We're looking among 14 point defects in crystals that contain tellurium for one with a defect formation energy of 2.03 eV, to within 0.10 eV. We work through them one by one, using LDA in the unnamed code.

Let's start from what we have: the maximum shift of a host atom of every candidate, known from earlier calculations.

```
candidate,crystal structure,defect,max. shift of a host atom (Å)
Mg3Cd5Te6Se2,R3m,"Mg-on-Cd antisite (site 2 of 5), cell of 48 atoms",0.023
CoPdTe4,P2/m,"B interstitial, −1.6% biaxial strain in the (001) plane, cell of 25 atoms",1.768
YBiTeO2,I4mm,"Bi vacancy, cell of 24 atoms",0.207
Zn3BeCd4Te8,Pm,"Zn-on-Cd antisite (site 2 of 4), cell of 32 atoms",0.155
Cr2Te3,R-3,"Cr vacancy (8-fold site), cell of 29 atoms",0.073
Hg8Te2Se3S3,P3m1,"Hg vacancy (site 8 of 8), cell of 47 atoms",0.482
ZnCd3Te4,P-43m,"Cd-on-Zn antisite, cell of 32 atoms",0.147
La7PdRuTe2,Cm,"Ru-on-La antisite (site 1 of 7), cell of 33 atoms",0.794
Cd7Te2S5,R3m,"S vacancy (site 2 of 5), cell of 41 atoms",0.988
Te,P3_121,"H interstitial, cell of 28 atoms",0.372
Bi3Sb3Te5Se4,–,"Se vacancy (next to 2 Bi and 4 Sb), sheet, cell of 29 atoms",0.202
CdPbTe2,R-3m,"Cd-on-Te antisite, cell of 28 atoms",0.122
Zn2CdHg2Te5,Cm,"Te vacancy (next to 2 Hg and 2 Zn), cell of 29 atoms",0.895
TaNbTe2S2,P-6m2,"Te vacancy, cell of 23 atoms",0.242
```

Earlier results for point defects in crystals that contain tellurium show that those with a larger maximum shift of a host atom mostly have a higher defect formation energy. We can use that to guide the choice.

Starting with the Cd-on-Zn antisite in ZnCd3Te4, the result is 0.03 eV. Since the result is below the target, we pick the S vacancy in Cd7Te2S5 with its larger maximum shift of a host atom of 0.988 Å. That gives 2.79 eV. A straight line through the last two results puts the target at a maximum shift of a host atom of about 0.756 Å. The closest remaining candidate is the Ru-on-La antisite in La7PdRuTe2, at 0.794 Å, and it gives 1.72 eV. The linear estimate from the last two results says maximum shift of a host atom should be about 0.850 Å. We take the Te vacancy in Zn2CdHg2Te5, with 0.895 Å, the closest left, and get 2.01 eV. This one meets the target of 2.03 eV within the tolerance, which makes it the crystal we were after.